Problem: at which share of Ba replaced by Ca does the density of Ba3BiN (Pm-3m) reach 5.93 g/cm³, within 0.07 g/cm³? Calculations with PBEsol in Quantum ESPRESSO 7.5 answer this. The set of settings for which results can be obtained is limited to 0, 33.3, 66.7 and 100 %.

A first calculation at 0 % returns 6.36 g/cm³.

The first run lies at a limit of the range, and its result is too high. Only one direction is left. The run at 33.3 % gives 5.96 g/cm³. The deviation from the target 5.93 g/cm³ is within the tolerance. The search ends here.